The maximum zone-centre phonon frequency without LO shift of TiSiC2 (R3m) as a function of strain along [0001] under uniaxial stress

We want to find the strain along [0001] under uniaxial stress at which TiSiC2 (R3m) has a maximum zone-centre phonon frequency without LO shift of 762 cm⁻¹, to within 2 cm⁻¹. The calculations use PBEsol in the unnamed plane-wave code. In this set of calculations, runs are possible at -1.6, -0.8, 0, +0.8 and +1.6 % and nowhere in between.

We start at -1.6 % and get 770 cm⁻¹. We started at the edge of the range and landed too high. From here the search can only go one way, so we try -0.8 %. This gives 761 cm⁻¹. That meets the target, so we stop after two runs.